At which biaxial strain in the (001) plane does NiAuSn8 (C222) attain a mean nearest-neighbour distance of 2.690 Å (tolerance 0.001 Å)? This is addressed with PBEsol calculations performed in VASP. Calculations are available only at the following settings: -3, -2, -1 and 0 %.

Starting at −1 %, the calculation returns 2.705 Å.
The current value is too high. Since stretching a crystal usually moves its atoms apart, the next run uses −3 % and gives 2.690 Å.
The target of 2.690 Å is thus reached within tolerance after two runs.